### Setting the strain normal to the plane of SrNbO3 (cubic perovskite) through the biaxial strain in the (001) plane

Using WC in SIESTA 5.4.2, I looked for the biaxial strain in the (001) plane that brings the strain normal to the plane of SrNbO3 (cubic perovskite) to 0.262 %, to within 0.060 %. I should say that runs are possible at -1, -0.5, +0.5 and +1 % and at nothing in between.

Starting at -1 %, the result was 0.600 %. The value so far is too high. Since a crystal that is stretched in a plane usually gets thinner across it, the next setting belongs on the side that corrects this, so I tried +0.5 %, which gives -0.300 %. The linear estimate from the two latest runs is about -0.44 %. At -0.5 %, the nearest setting available, the result was 0.293 %. That meets the target within the tolerance, so there was no need to go further. In all, the search used three runs.